Formation energy across a set of crystals of space group C2/m

This section looks for a formation energy of -0.5891 eV/atom, to within 0.1000 eV/atom, among 17 crystals of space group C2/m. The formation energy of each candidate is computed separately with WC in SIESTA. The mean atomic mass of each candidate is already known and is listed below.

| candidate | mean atomic mass (u) |
|---|---|
| TaAlO4 | 45.3 |
| PbSbS2Br | 94.6 |
| La2ScAlO6 | 44.6 |
| AlGaO3 | 28.9 |
| W6C5 | 105.7 |
| Ga2InCu3O6 | 45.1 |
| Li3AlGa2S6 | 31.6 |
| Co3Bi2S2 | 94.1 |
| MgTiO3 | 24.0 |
| Pd3Sb4 | 115.2 |
| SnPb5S6 | 112.3 |
| BiAs6 | 94.1 |
| Ca2Mn3O8 | 28.7 |
| ZrTi2N3 | 38.2 |
| ScAlGa2O6 | 30.7 |
| Nb5Ag3 | 98.5 |
| Ti2Ta3C5 | 69.9 |

Since earlier results for crystals of space group C2/m mostly pair a higher mean atomic mass with a higher formation energy, the candidates are chosen accordingly.

A first calculation for La2ScAlO6 gives -3.6054 eV/atom. The value is too low, so we turn to Pd3Sb4, whose mean atomic mass is higher at 115.2 u. Its result is -0.3160 eV/atom. A linear estimate from the last two results places the target near a mean atomic mass of 109.3 u. The closest remaining candidate is SnPb5S6, at 112.3 u, with -0.6127 eV/atom. The crystal matches the target value -0.5891 eV/atom within the tolerance, which ends the search.